Finding the share of Cs replaced by K that gives Cs2PdCl4 (P4/mmm) a chosen density

The aim is to find the share of Cs replaced by K that gives Cs2PdCl4 (P4/mmm) a density of 2.909 g/cm³, to within 0.030 g/cm³. Runs with PET-OMAD-S in UPET 0.3.1 settle the question. Runs are available only at the following settings: 0, 25, 50, 75 and 100 %.

The first calculation is done at 100 % and comes out at 2.713 g/cm³. Since the first value, taken at one end of the available settings, was too low, the remaining candidates all lie on a single side. Next comes 75 %, and it gives 2.905 g/cm³. That is within the tolerance of the target, so the search ends after two runs in total.